Among 10 crystals that contain tellurium, we look for a volume per atom of 30.93 Å³, within 0.20 Å³, by computing one candidate at a time with LDA in CP2K. The table below lists the mean atomic mass, which we know in advance for all candidates.

| candidate | structure | mean atomic mass (u) |
|---|---|---|
| Bi2Te2Se | R3m | 150.43 |
| Sb2TeS2 | R-3m | 87.05 |
| Ge2As2Te5 | P-3m1 | 103.68 |
| Sn3Te2S | I4/mmm | 107.23 |
| MgHgTeSe | P4/mmm | 107.87 |
| InTe | P6_3/mmc | 121.21 |
| Ge4Sn2Te3Se3 | Cm | 95.64 |
| ZnTeCl | Pmma | 76.14 |
| Bi2Sb2Te3Se3 | Cm | 128.12 |
| Cd3TeS2 | Cmc2_1 | 88.16 |

Earlier results for crystals that contain tellurium show that those with a higher mean atomic mass mostly have a larger volume per atom, and this guides the choice of candidates.

1. Our first calculation, for Ge4Sn2Te3Se3, gives 25.55 Å³.
2. Since the result is too low, the next candidate has a higher mean atomic mass. Bi2Sb2Te3Se3 (128.12 u) gives 29.07 Å³.
3. From a straight line through the two most recent results, the target corresponds to a mean atomic mass of about 145.28 u. The closest remaining crystal is Bi2Te2Se (150.43 u), with a result of 30.97 Å³.

This makes it the crystal sought, and the search stops here.